Using GPAW 26.7.0 at the HSE06@PBE level, we looked for a crystal among 15 films that contain carbon whose electron affinity is 1.85 eV, within 0.10 eV, one calculation at a time. The crystal structures had been relaxed beforehand with PBEsol.

From earlier calculations, the candidates have the following band gaps:

```
candidate               crystal structure                     film  band gap (eV)
Rb3Sr3Se2C3O7F3(11-20)                  –   8 Å, Se at the surface           3.64
BaP2C(10-10)                         R-3m                    6.0 Å           0.45
Se2C5O8(0001)                           –   8 Å, Se at the surface           2.64
SiC(11-20)                       wurtzite         10.8 Å, H-capped           3.75
ZnSiCS(11-20)                         R3m                    9.9 Å           1.94
RbKPtC2(11-20)                          –  10 Å, Rb at the surface           1.58
Zn5Si5Te2C5S3(11-20)                    –   8 Å, Te at the surface           1.46
Rb3Sr3C3S2O7F3(11-20)                   –    8 Å, S at the surface           4.23
K2PtC2(11-20)                           –   10 Å, K at the surface           1.51
Sr2Li2TeC(100)                     Pmn2_1                    8.2 Å           0.65
SrCO3(001)                           Pnma                   16.8 Å           5.24
Si5Ge2C3(100)                          C2                   15.3 Å           0.87
HfSiC2(11-20)                         R3m                   11.5 Å           1.20
KCSN(010)                            Pbcm                    9.9 Å           5.34
CsCNO(010)                           Pnma                    9.6 Å           5.61
```

For films that contain carbon, earlier results show that a larger band gap mostly goes with a smaller electron affinity. The choice of candidate follows this.

For KCSN(010), the first candidate, the electron affinity is 1.32 eV. Below the target, hence a smaller band gap: Rb3Sr3C3S2O7F3(11-20), with 4.23 eV, gives 1.89 eV. That identifies the crystal sought, and no further candidates are needed.